At what biaxial strain in the (110) plane does the isotopically pure lattice thermal conductivity at 300 K of InP (zinc blende) come to 74.2 W/(m K), within 0.3 W/(m K)? To answer this, we carried out PET-MAD-S 1.6 calculations with UPET. Runs could be performed only at -2.25, -1.5, -0.75 and 0 %.

The search begins at 0 %, with a result of 75.6 W/(m K).

Because the first run was made at an extreme setting and its value came out too high, the search can move in one direction only. With -0.75 %, the result is 74.3 W/(m K).

This value is close enough to the target of 74.2 W/(m K), and no further runs are needed.